**Density of Cd4Se3S (Pm-3m) as a function of biaxial strain in the (001) plane**

At which biaxial strain in the (001) plane does the density of Cd4Se3S (Pm-3m) come to 6.734 g/cm³, within 0.010 g/cm³? Runs with PBEsol in GPAW were made to find out. No runs were possible between or beyond the listed settings, which were -1, 0, +1 and +2 %.

The search began at 0 %, which gave 6.917 g/cm³. With the value so far too high, the search moved to the side indicated by the physics, because stretching a crystal usually lowers its density. The run at +1 % gave 6.830 g/cm³. The last two runs, joined by a straight line, met the target near +2.1 %. The next run used +2 %, as near as was available, and gave 6.741 g/cm³. This was within the tolerance, and the search ended after three runs.